Search for a target band gap among crystals that contain nitrogen

Calculations with PBEsol+D3(BJ) in GPAW are used to find which of 10 crystals that contain nitrogen has a band gap of 1.749 eV to within 0.200 eV, treating one candidate at a time. All calculations used structures that had previously been relaxed with PBE.

The candidates are listed below together with their mean atomic mass, which is known in advance.

| candidate | mean atomic mass (u) |
|---|---|
| Sn3N4 (P6_3/m) | 58.9 |
| Ge3N4 (I-43d) | 39.1 |
| Al2BN3 (Cmc2_1) | 17.8 |
| Ge3N4 (P6_3/m) | 39.1 |
| GaAlN2 (Cm) | 31.2 |
| Ga2PN (R3m) | 46.1 |
| SiGeC4N8 (P-43m) | 18.6 |
| GaInN2 (Pna2_1) | 53.1 |
| Si3N4 (P6_3/m) | 20.0 |
| GaInN2 (P-6m2) | 53.1 |

Earlier results for crystals that contain nitrogen show that those with a higher mean atomic mass mostly have a smaller band gap. This guides the choice of candidates.

The first candidate is GaInN2 (P-6m2), with a calculated band gap of 0.000 eV. Because the result lies below the target, the choice falls on a crystal with a lower mean atomic mass, namely Ge3N4 (I-43d) (39.1 u). The calculated value is 1.597 eV. This satisfies the tolerance, so the crystal is the one sought. The search required two runs in total.